# Finding the pressure that gives SrSnO3 (cubic perovskite) a chosen band gap

At which pressure does the band gap of SrSnO3 (cubic perovskite) reach 3.39 eV, within 0.07 eV? Calculations with G0W0@PBE in VASP 6.6.1 answer this. All structures were first relaxed with r2SCAN. The values were then calculated on these structures. The possible settings are 0, 4, 8 and 16 GPa. Values between them were not calculated.

The search starts at 8 GPa. This gives 3.75 eV.

This is too high. One run does not show which way to go. A second run is made at 4 GPa. It gives 3.39 eV. This is close enough to the target. The search took two runs in all.